At which pressure does the lattice parameter a of HfTi2Pb3O9 (Cmmm) come to 5.745 Å, within 0.005 Å? Calculations with BLYP in SIESTA answer this. Calculations can be carried out for 0, 2, 4, 6 and 8 GPa only, and at no other setting.

Starting at 4 GPa, the calculation gives 5.722 Å. Value so far: too low. Known behaviour: pressure usually shortens the lattice parameters. Next setting: 0 GPa, result 5.772 Å. By a linear estimate, the target lies at about 2.2 GPa. Running at the nearest available setting, 2 GPa, gives 5.746 Å. This is within tolerance of the target, and the search ends.